Among 10 crystals that contain indium, one with a shear modulus of 9 GPa, within 1 GPa, was searched for by calculating candidates one by one with PET-OMat-S in UPET 0.3.1.

As a starting point, the following table gives the formation energy of each candidate from earlier calculations.

\begin{tabular}{lrr}
\hline
candidate & structure & formation energy (eV/atom) \\
\hline
AlInAs2 & P4/mmm & -0.0498 \\
YGaIn2N4 & Cm & -0.4292 \\
KIn2SbC & P4mm & 0.4965 \\
AlGa3In2P6 & Pm & -0.3733 \\
Ga4InSb4P & R3m & -0.1128 \\
Ga2InSb3 & P3m1 & -0.1129 \\
Ga2In2SbAs3 & Pm & -0.2199 \\
In6Sb5P & P-4m2 & -0.1101 \\
InAg6Sn & Fm-3m & -0.0227 \\
YInB2N4 & Cm & -0.4866 \\
\hline
\end{tabular}

Among crystals that contain indium, a higher formation energy has mostly gone with a lower shear modulus in earlier results. The search was guided by this relation. With YInB2N4 as the first candidate, the shear modulus is 36 GPa. Being too high, the value calls for a higher formation energy. For InAg6Sn, with −0.0227 eV/atom, the result is 14 GPa. Next, KIn2SbC was chosen for its higher formation energy of 0.4965 eV/atom, since the previous value was too high. It yields 10 GPa. Accordingly, this is the crystal being sought, found after three runs.